Using HSEsol in the unnamed plane-wave code, we determine at which share of Li replaced by Cu the lattice parameter c of LiNbO3 (R3c) comes to 13.7550 Å, within 0.0030 Å. Keep in mind that runs exist only for 0, 7.14, 12.5 and 25 %, so the answer must be one of these settings.

Run one is made at 7.14 %. It gives 13.7412 Å.

This is too low, and with only one run it is not yet clear which way to go. A second run is therefore made at 25 %, giving 13.7772 Å.

A linear estimate from the last two results puts the target near 14.0 %. We run the closest available setting, 12.5 %, and obtain 13.7566 Å.

This is close enough to 13.7550 Å to stop, after three runs in total.

For reference, the runs described in this section are listed below in the order they were performed.

```
share replaced (%)    c (Å)
7.14                13.7412
25                  13.7772
12.5                13.7566
```